I look for a maximum zone-centre phonon frequency without LO shift of 440.41 cm⁻¹, within 20.00 cm⁻¹, among 16 crystals of three elements. The calculations are done with PET-OMat-S in UPET 0.3.1, one crystal at a time. From earlier calculations I already know the mean nearest-neighbour distance of each candidate:

| candidate | structure | mean nearest-neighbour distance (Å) |
|---|---|---|
| TiV2W | Heusler | 2.6828 |
| TiNb2C | P6_3/mmc | 2.4007 |
| Al8SbP7 | Cm | 2.3949 |
| Cr7WN8 | P3m1 | 2.0110 |
| NiAuSn8 | C222 | 2.7631 |
| Ni2AuIr | Pmmm | 2.5757 |
| Y2GaN3 | I4/mmm | 2.1956 |
| CdHg5S6 | C2 | 2.4032 |
| CoIrSi4 | P4/mmm | 2.3548 |
| Mn2Ni9Pt | P4/mmm | 2.5175 |
| HfSnS4 | I4_1/a | 2.4942 |
| AlAsO4 | P-42_1m | 1.8424 |
| Si5GeN8 | I-4 | 1.7582 |
| Ni3Pt3Sn2 | P-4m2 | 2.7285 |
| TiAgGe | I4/mmm | 2.6044 |
| TaAl4Co | R-3m | 2.4983 |

Earlier results tell me that, for crystals of three elements, the maximum zone-centre phonon frequency without LO shift mostly goes down when the mean nearest-neighbour distance goes up. This guides which candidate I try next.

To begin, I calculate Y2GaN3 and obtain a maximum zone-centre phonon frequency without LO shift of 694.08 cm⁻¹. Since the value lies above the target, I choose a crystal with a larger mean nearest-neighbour distance. This is Mn2Ni9Pt (2.5175 Å), which gives 280.10 cm⁻¹. From a linear estimate based on the last two results, the target should lie near a mean nearest-neighbour distance of 2.3928 Å. The closest remaining candidate is Al8SbP7 (2.3949 Å). It gives 446.66 cm⁻¹. That is within the tolerance, so this is the crystal I was looking for.